The task: find the biaxial strain in the (0001) plane at which LaLuBiAs (R3m) has a mean nearest-neighbour distance of 2.999 Å, to within 0.003 Å. Each run is a PBEsol calculation in CP2K. Keep in mind that runs can be done at -1.5, 0, +1.5 and +3 % and nowhere in between.

We start at 0 % and get 2.983 Å. The current value is too low. Since stretching a crystal usually moves its atoms apart, we choose +1.5 %, and the result is 3.000 Å.

This is within the tolerance, so the search stops here. For exactly 2.999 Å, interpolation between the runs gives about +1.41 %.